The task in this entry is to find, among 11 crystals of four elements, one whose formation energy is −0.6730 eV/atom within 0.0800 eV/atom. Each candidate is calculated separately with r2SCAN in VASP.

From earlier calculations, the candidates have the mean nearest-neighbour distances shown here.

\begin{tabular}{lrr}
\hline
candidate & structure & mean nearest-neighbour distance (Å) \\
\hline
LaTa2AlSe8 & C2 & 2.5141 \\
LuHf2TaO8 & I-4 & 1.9957 \\
Mg2Pb2Te3Se & Fmm2 & 2.7745 \\
Y2ScInN4 & R3m & 2.3525 \\
Zr2NbCN2 & I4mm & 2.2426 \\
Pd3PtSi3Ge & Cc & 2.4407 \\
Y2GaInS6 & P-6m2 & 2.5310 \\
K4VBiCl12 & R-3m & 2.6842 \\
Ga2BSbAs2 & I-4m2 & 2.3567 \\
Li3AlGa2O6 & P-31m & 1.9950 \\
WMoP2O10 & P4mm & 1.6298 \\
\hline
\end{tabular}

Among crystals of four elements, a larger mean nearest-neighbour distance has mostly gone with a higher formation energy in earlier results. I let this guide which candidate to try. For K4VBiCl12, the first candidate, the result is −1.6439 eV/atom. The result stays under the target, so the next candidate should have a larger mean nearest-neighbour distance. For Mg2Pb2Te3Se, with 2.7745 Å, I get −0.6996 eV/atom. This crystal meets the target of −0.6730 eV/atom, so the search ends here.